# Strain along [1-100] under uniaxial stress as a handle on the maximum zone-centre phonon frequency without LO shift of GeC (R-3m)

We look for the strain along [1-100] under uniaxial stress at which GeC (R-3m) has a maximum zone-centre phonon frequency without LO shift of 956.0 cm⁻¹, within 0.6 cm⁻¹, using PBEsol in GPAW. The set of possible settings is limited to 0, +1, +2 and +3 %.

Starting at 0 %, we get 959.9 cm⁻¹.

An extreme setting was used first, and the result was too high. The remaining candidates all lie on one side of it. Next is +1 %, with a result of 955.8 cm⁻¹. This is within the tolerance, so the search ends here.